The strain along [0001] under uniaxial stress at which AlIn2N3 (P-3m1) has a volume per atom of 11.060 Å³ (tolerance 0.020 Å³) is determined from a series of PBEsol calculations with Quantum ESPRESSO 7.5. Calculations are available only at -2.4, -1.2, 0, +1.2 and +2.4 %.

Starting at 0 %, the value obtained is 11.152 Å³. It is known that stretching a crystal usually gives it more volume. As the value so far is too high, the search continued with -2.4 %. The result was 10.995 Å³. A straight line through the last two runs reaches the target at about -1.4 %. The nearest available setting is -1.2 %, which gives 11.072 Å³. This is within the tolerance of the target, and the search ends.